## Selecting from single layers by ionisation energy

Among 13 single layers, we look for an ionisation energy of 7.67 eV, within 0.20 eV. The ionisation energy of each candidate is calculated in turn, with HSE06@PBE in GPAW 26.7.0. The crystal structures were relaxed beforehand with a different method, PBE.

The table below lists the band gap of each candidate, taken from earlier calculations.

\begin{tabular}{lr}
\hline
candidate & band gap (eV) \\
\hline
SiPS3 & 2.17 \\
LuBiI6 & 3.84 \\
SnPbBr4 & 2.99 \\
Sn2Pb2S3O & 2.47 \\
Hg2MoO4 & 3.53 \\
Ca2ZnCl6 & 5.71 \\
Ge2SnSb6Te12 & 1.04 \\
SnO2 & 4.09 \\
BaBiS2F & 1.43 \\
Pb4S3O & 1.54 \\
SrBi2O4 & 4.08 \\
Y2S3 & 3.60 \\
BaCaBi2S4F2 & 1.39 \\
\hline
\end{tabular}

The search is guided by a trend seen in earlier results for single layers, where a larger band gap mostly goes with a higher ionisation energy.

The search starts at SnPbBr4, and the ionisation energy we obtain is 7.08 eV. The result is below the target, so the next candidate should have a larger band gap. We take Hg2MoO4, whose band gap is 3.53 eV, and get 7.67 eV. So this crystal fits the target within the tolerance, and we stop here.